**Selection among crystals that contain carbon by density of states near the Fermi level**

The task is to find which of 10 crystals that contain carbon has a density of states near the Fermi level of 0.425 states/eV per atom, within 0.010 states/eV per atom. The density of states near the Fermi level is calculated for one candidate at a time with SCAN+rVV10 in VASP 6.6.1. For each candidate, the mean nearest-neighbour distance from earlier calculations is given in the following table.

| candidate | structure | mean nearest-neighbour distance (Å) |
|---|---|---|
| MoC | P6_3/mmc | 2.19 |
| Zr2Mo2C3N | R-3m | 2.22 |
| Si3Ge3SnC | P3m1 | 2.24 |
| KC2 | I4/mmm | 1.83 |
| NbV5C3 | P31m | 2.02 |
| Zr3TaC4 | Cmmm | 2.29 |
| V4C3 | Cmmm | 2.01 |
| Ta5NbC3 | P31m | 2.17 |
| W4C3 | Cmmm | 2.15 |
| Mo4C3 | Cmmm | 2.14 |

For crystals that contain carbon, earlier results indicate that the density of states near the Fermi level is mostly lower where the mean nearest-neighbour distance is larger. This trend is used to select the next candidate.

Starting with MoC, the calculated density of states near the Fermi level is 0.323 states/eV per atom.

The result is too low. The next candidate therefore has a smaller mean nearest-neighbour distance: W4C3, at 2.15 Å, which gives 0.325 states/eV per atom.

This is below the target, so a crystal with a smaller mean nearest-neighbour distance is taken next: Mo4C3, with a mean nearest-neighbour distance of 2.14 Å. It gives 0.393 states/eV per atom.

As the result lies below the target, NbV5C3 is chosen next for its smaller mean nearest-neighbour distance of 2.02 Å. It yields 0.421 states/eV per atom.

This meets the target within the tolerance, and the crystal sought is thus identified.